Biaxial strain in the (001) plane needed to reach a target strain normal to the plane for NiPS3 (C2/m)

Using CP2K 2026.2 with LDA, we look for the biaxial strain in the (001) plane at which the strain normal to the plane of NiPS3 (C2/m) comes to −0.64 %, to within 0.06 %. Runs are possible only at -1, -0.5, +0.5 and +1 %.

A first calculation at +0.5 % returns −0.31 %.

Next is +1 %, chosen because a crystal that is stretched in a plane usually gets thinner across it and the value so far is too high. It gives −0.62 %.

This falls within the tolerance, so the search for −0.64 % ends with two runs.